Our task is to find, among 12 crystals of space group P2/m, a crystal whose maximum zone-centre phonon frequency without LO shift is 353 cm⁻¹, within 20 cm⁻¹. We use PET-OMAD-S in UPET and calculate one candidate after another.

Earlier calculations give us the mean nearest-neighbour distance of every candidate, listed here:

| candidate | mean nearest-neighbour distance (Å) |
|---|---|
| TiNb2Re | 2.704 |
| PtSnO4 | 2.005 |
| LaSc2AlN4 | 2.171 |
| Li2ScTaSe4 | 2.638 |
| Cu5Pt | 2.510 |
| GaCu7 | 2.519 |
| Al2CuAg | 2.668 |
| Ta5Nb | 2.818 |
| Nb2PNO | 2.158 |
| YGa5N6 | 2.099 |
| Ti4Sb2AsP | 2.527 |
| Si3Ge | 2.360 |

Here is a helpful pattern from earlier results: among crystals of space group P2/m, the maximum zone-centre phonon frequency without LO shift mostly falls as the mean nearest-neighbour distance rises. So we let the mean nearest-neighbour distance guide our choice.

1. For TiNb2Re, the first one we try, the maximum zone-centre phonon frequency without LO shift is 241 cm⁻¹.
2. Since the result is too low, the next candidate should have a smaller mean nearest-neighbour distance. We take Ti4Sb2AsP (2.527 Å) and get 415 cm⁻¹.
3. If we draw a straight line through the last two results, the target falls at a mean nearest-neighbour distance of about 2.590 Å. The closest remaining candidate is Li2ScTaSe4 (2.638 Å), which gives 335 cm⁻¹.

We have found our crystal, so the search is finished.